Goal of this workflow: a mean nearest-neighbour distance of 2.052 Å (within 0.001 Å) for Ta2VN3 (P-6), reached by adjusting the biaxial strain in the (0001) plane. Each run is a PBE calculation in Quantum ESPRESSO 7.5. The set of settings that can be run is fixed to -2.25, -1.5, -0.75 and 0 %.

Our first setting is 0 %, which gives 2.061 Å. The result so far is too high. Since stretching a crystal usually moves its atoms apart, the next run moves to -1.5 %, which gives 2.044 Å. A straight line through the last two runs reaches the target at about -0.79 %. The nearest available setting is -0.75 %, which gives 2.052 Å. That is close enough to 2.052 Å, and the search ends after three runs.